The question is at which pressure the density of AlB3N4 (Pmm2) reaches 2.42 g/cm³, within 0.01 g/cm³. I answer it with PET-OMAD-S+D3(BJ) calculations in UPET. I can run the calculations at 0, 1, 2, 3 and 4 GPa and at no other settings.

The first run, at 0 GPa, gives 2.34 g/cm³. The value so far is too low. Since pressure raises the density, I move to 1 GPa, which gives 2.42 g/cm³. That result is close enough to 2.42 g/cm³, and the search ends after two runs.